### Locating a target Young's modulus within a set of crystals of space group P2_1/c that contain oxygen

Among 11 crystals of space group P2_1/c that contain oxygen, we searched for one with a Young's modulus of 75 GPa, within 8 GPa, calculating one candidate at a time with VASP 6.6.1 at the PBEsol level. From earlier calculations, the formation energy is available for all candidates. These values are listed below.

\begin{tabular}{lr}
\hline
candidate & formation energy (eV/atom) \\
\hline
ZrO2 & -3.5698 \\
SrMgO4 & -1.8560 \\
KAgO2 & -0.6776 \\
BaLa2ZrO6 & -3.2467 \\
HfGeO4 & -2.6423 \\
HfO2 & -3.6886 \\
BaSnO2 & -2.0764 \\
CaMgO4 & -1.9064 \\
TiO2 & -3.1404 \\
LiLa2TaO6 & -3.2294 \\
RbHSO4 & -1.6724 \\
\hline
\end{tabular}

Among crystals of space group P2_1/c that contain oxygen, a higher formation energy has mostly gone with a lower Young's modulus in earlier results, and the choice of candidates is guided by this.

1. Calculated first, LiLa2TaO6 has a Young's modulus of 142 GPa.
2. Being too high, this led us to a candidate with a higher formation energy, namely HfGeO4 (-2.6423 eV/atom), for which the calculation gives 289 GPa.
3. This result for HfGeO4 goes against the rule of thumb, moving away from the target, and so the formation energy cannot be all that matters. Being too high, this led us to a candidate with a higher formation energy, namely KAgO2 (-0.6776 eV/atom), for which the calculation gives 73 GPa.

As this value agrees with 75 GPa within the tolerance, this is the crystal sought, and the search ends here.